This entry tracks a search over strain along [111] under uniaxial stress for Si (diamond). The target is a volume per atom of 20.38 Å³ within 0.02 Å³, and each run uses PET-OMat-S in UPET 0.3.1. Runs can be done at -0.8, 0, +0.8 and +1.6 % only.

At 0 %, the first calculation returns 20.42 Å³. With the value too high and the fact that stretching a crystal usually gives it more volume, -0.8 % is the next setting to run. It yields 20.31 Å³. Between the neighbouring settings -0.8 % and 0 % the result passes 20.38 Å³, but neither run lands within tolerance. Best available is 0 % (20.42 Å³). Interpolating linearly gives about -0.29 %.